The aim here is to find the biaxial strain in the (001) plane at which Al2Ga2InAs5 (Cm) attains an in-plane stress of 2.11 GPa, to within 0.20 GPa. The answer comes from calculations with PET-OMAD-S, run in UPET. Within this study, a crystal can be computed at -2, -1, +1 and +2 % only.

The first run, at +1 %, gives 1.05 GPa.

It is well established that more stretching needs more tensile stress. As the current result was too low, the setting +2 % was the sensible next choice, and it returned 2.06 GPa.

This meets the target within the tolerance, and two runs were needed in all.